We search 13 crystals that contain iron for a density of 9.33 g/cm³ within 0.20 g/cm³. The density of each candidate is calculated separately with PBEsol in VASP 6.6.1. The mean atomic mass is available for all candidates and appears in the following table.

```
candidate,structure,mean atomic mass (u)
Fe3Co2,I4/mmm,57
CrFeN2,P-4m2,34
Rb3FeF6,I4/mmm,43
InFeCo2,P4/mmm,72
MnFe5,P-3m1,56
Fe2Co2NiPt,Amm2,81
MnFeNi2,P4/mmm,57
Fe3Co2Ni,P-3m1,57
Fe2Ni5Pt,Pmm2,75
FeRh,CsCl type,79
Mn2Fe3Ni7,Fmmm,57
MnFeNi3Pd3,P2/m,76
Sr2FeWSe6,Fm-3m,89
```

Earlier results are available for crystals that contain iron. They show that the density mostly rises with the mean atomic mass, so a higher mean atomic mass points to a higher density. This guides the selection.

1. The first candidate is MnFe5, with a density of 8.60 g/cm³.
2. The value lies below the target. The next choice is MnFeNi2, with a higher mean atomic mass of 57 u. It gives 8.85 g/cm³.
3. The result is below the target. A higher mean atomic mass is chosen next: InFeCo2, with 72 u, which gives 9.37 g/cm³.

This value is within the tolerance. The search ends with this crystal, after three runs.